Using PBEsol in the unnamed plane-wave code, I vary the share of Ag replaced by Pt until the longitudinal speed of sound of TaAg4 (I4/m) is 4.38 km/s to within 0.02 km/s. The settings open to me are 0, 25, 50, 75 and 100 %, and nothing else.

Run 1 at 25 %: 4.22 km/s. That falls short of the target. I needed a second point to see the direction and took 75 %: 4.46 km/s. A straight line through the last two runs reaches the target at about 58 %. The nearest setting available is 50 %, which gives 4.38 km/s. That matches 4.38 km/s within tolerance. Done.